Tuning B2AsN (C2/m) to a set mean nearest-neighbour distance through the biaxial strain in the (010) plane

Search for B2AsN (C2/m): at what biaxial strain in the (010) plane is the mean nearest-neighbour distance equal to 1.621 Å, within 0.002 Å? Each run is an r2SCAN calculation in VASP 6.6.1. Runs are available only at -3, -1.5, 0, +1.5 and +3 %.

Starting at 0 % gives 1.629 Å. Current value: too high. It is known that stretching a crystal usually moves its atoms apart. That points to -3 %, which gives 1.614 Å. The last two runs, joined by a straight line, point to about -1.6 %. The closest available setting is -1.5 %, which gives 1.621 Å. This meets the target of 1.621 Å. No further runs.